## A crystal with a chosen density among crystals of space group C222

Among 11 crystals of space group C222, we look for one with a density of 5.3 g/cm³, within 0.2 g/cm³. Each candidate is calculated in turn with LDA in SIESTA. The table below gives the known mean atomic mass of every candidate.

\begin{tabular}{lr}
\hline
candidate & mean atomic mass (u) \\
\hline
Ti3VSi8 & 35 \\
Si2GeO6 & 25 \\
Hf2TiSi6 & 64 \\
Ca2YTaF12 & 36 \\
Ta3Al4Ni2 & 85 \\
ZrHf2NbO8 & 56 \\
NbMo2Ge6 & 80 \\
Al4Ni2W3 & 86 \\
Al8Cu2PtRu & 53 \\
ZrTi3O8 & 30 \\
TiV2Si6 & 35 \\
\hline
\end{tabular}

For crystals of space group C222, previous calculations show a trend: the mean atomic mass and the density mostly rise together. A higher mean atomic mass therefore suggests a higher density.

The first candidate is NbMo2Ge6, with a density of 8.8 g/cm³. Too high. The next candidate should have a lower mean atomic mass, so we take Ca2YTaF12 (36 u). Its result is 4.9 g/cm³. Since the value falls short of the target, Al8Cu2PtRu follows, with a higher mean atomic mass of 53 u. It yields 6.0 g/cm³. No crystal meeting the condition was found in three runs. Taken together with the guiding rule, the results narrow the wanted mean atomic mass to the interval between 36 u and 53 u. The untried candidates all lie outside it, so the search ends. The closest value obtained was 4.9 g/cm³, for Ca2YTaF12.